At which biaxial strain in the (100) plane does the volume per atom of ZrVP (Pnma) reach 15.192 Å³, within 0.010 Å³? This question is answered by calculations with r2SCAN in VASP 6.6.1. Runs are available at -1.5, -1, -0.5 and 0 % and at no other settings.

We begin at 0 % and obtain 15.287 Å³. The value obtained so far is too high. Since stretching a crystal usually gives it more volume, the next run uses -1 %, which gives 15.094 Å³. From the last two runs, a linear estimate gives about -0.49 %. The next run is made at -0.5 %, the setting closest to it, with the result 15.190 Å³. The result falls within the tolerance, and the search stops after three runs.